The aim is the biaxial strain in the (100) plane that brings the volume per atom of NiPdSi2 (P2_1) to 13.150 Å³ within 0.020 Å³. The calculations use PET-OMat-S in UPET 0.3.1. Calculations are available only at 0, +1.5, +3 and +4.5 %.

The calculation at +3 %, the starting point, gives 13.339 Å³. It is known that stretching a crystal usually gives it more volume. As the result was too high, the search moved to 0 % and obtained 13.018 Å³. A straight line through the two most recent points meets the target near +1.2 %. The run at +1.5 %, the nearest possible setting, yields 13.156 Å³. With this, the search for 13.150 Å³ is complete after three runs.